Finding the biaxial strain in the (0001) plane that gives Mn3Co4 (R-3m) a chosen density

Target: a density of 10.18 g/cm³ ± 0.02 g/cm³ for Mn3Co4 (R-3m). Setting varied: biaxial strain in the (0001) plane. Method: LDA, run in the unnamed code. Runs are possible only at the following settings: -3, -2, -1 and 0 %.

A first run at 0 % yields 9.73 g/cm³.

-1 % is chosen next, because the value is too low and stretching a crystal usually lowers its density. It gives 9.88 g/cm³.

A straight line through the last two runs reaches the target at about -3.0 %. The nearest available setting is -3 %, which gives 10.19 g/cm³.

That is within the tolerance. The search stops here, after three runs.